### Searching among crystals of space group I-4 for a crystal with a chosen band gap

Target for this search: a band gap of 2.731 eV, within 0.200 eV, among 9 crystals of space group I-4. Candidates are calculated in turn with MS2 in VASP 6.6.1. All structures come from an earlier relaxation with PBE. The mean atomic mass is already known for each candidate and is listed below.

```json
[
  {"candidate": "ZnHgSiTe4", "mean atomic mass (u)": 115},
  {"candidate": "ZrHfGe2O8", "mean atomic mass (u)": 45},
  {"candidate": "ZnHgSiS4", "mean atomic mass (u)": 60},
  {"candidate": "BaCuSnTe4", "mean atomic mass (u)": 119},
  {"candidate": "Hf2SiGeO8", "mean atomic mass (u)": 49},
  {"candidate": "ZrWS4", "mean atomic mass (u)": 67},
  {"candidate": "BaCoSnTe4", "mean atomic mass (u)": 118},
  {"candidate": "ZnHgSiSe4", "mean atomic mass (u)": 87},
  {"candidate": "SrHfTiPbO6", "mean atomic mass (u)": 62}
]
```

For crystals of space group I-4, earlier results indicate that band gap mostly falls where mean atomic mass is higher. The search uses this to pick candidates.

A first calculation on ZrWS4 yields 0.000 eV. Too low. Next is ZrHfGe2O8, whose mean atomic mass of 45 u is lower, with a result of 4.185 eV. Joining the last two results by a straight line gives a mean atomic mass of about 53 u. Hf2SiGeO8, with 49 u, is nearest among those left and yields 4.704 eV. The result for Hf2SiGeO8 moved away from the target, against the rule of thumb, so mean atomic mass is not all that counts. The search goes on. Since the result is above the target, SrHfTiPbO6 is chosen next for its higher mean atomic mass of 62 u. Its result is 2.820 eV. The search is complete after four runs, since this crystal meets the target.